Using AM05 in SIESTA 5.4.2, we searched for the strain along [110] under uniaxial stress at which CuO (P4_2/mmc) has a transverse strain of -0.457 %, within 0.100 %. Only -2, -1, +1 and +2 % are available as settings for the runs.

At +2 %, the result is -0.993 %. The current result is too low. Because a crystal that is stretched in one direction usually shrinks across it, the search moved to -1 %, which gave 0.489 %. A straight line through the last two runs reaches the target at about +0.9 %. The nearest available setting is +1 %, which gives -0.481 %. With -0.481 % at +1 %, the target is met after three runs.

The table summarizes the runs described above in chronological order.

```
strain (%)	transverse strain (%)
2	-0.993
-1	0.489
1	-0.481
```